The task is to find the biaxial strain in the (001) plane at which KTaO3 (cubic perovskite) has a band gap of 1.96 eV, give or take 0.01 eV. We use PBE in VASP and try one setting after another. Only -2.4, -1.2, 0, +1.2 and +2.4 % are available as settings for the runs, and any answer must be chosen from among them.

At +1.2 %, the starting point of the search, the result is 2.03 eV. That lies above the target, and one run alone cannot tell us the direction. A second run at +2.4 % gives 1.96 eV. That result is close enough to the target, 1.96 eV, and the search ends after two runs.